**Search for a specified elastic constant C13 among crystals that contain nickel**

The objective is to find, among 11 crystals that contain nickel, a crystal whose elastic constant C13 is 116.99 GPa within 6.00 GPa. Each candidate is calculated separately with PET-OMAD-S in UPET 0.3.1.

Values of the volume per atom from earlier calculations are available for all candidates and are tabulated below.

| candidate | structure | volume per atom (Å³) |
|---|---|---|
| YNi2B2C | I4/mmm | 10.6 |
| Ni3Pb2Se2 | R-3m | 18.2 |
| Ni2B | I4/mcm | 8.5 |
| Ni4Si3Ge | R3 | 11.5 |
| YNi2Si2 | I4/mmm | 14.6 |
| NiCuSb2 | P-3m1 | 17.9 |
| Al3CoNiRu | P4mm | 12.1 |
| Ni2NF | P-4m2 | 10.0 |
| SrNiF6 | R-3m | 12.1 |
| Co2NiSi3 | P4/mmm | 10.6 |
| NiAu2O4 | I4_1/a | 11.6 |

Among crystals that contain nickel, a larger volume per atom has in earlier results mostly gone with a lower elastic constant C13. The choice of candidates is guided accordingly. The first candidate is Ni2B, whose elastic constant C13 comes out as 187.80 GPa. The result lies above the target, so Al3CoNiRu is taken next because of its larger volume per atom of 12.1 Å³. It gives 119.06 GPa. The search is therefore complete, with this crystal as the result after two runs.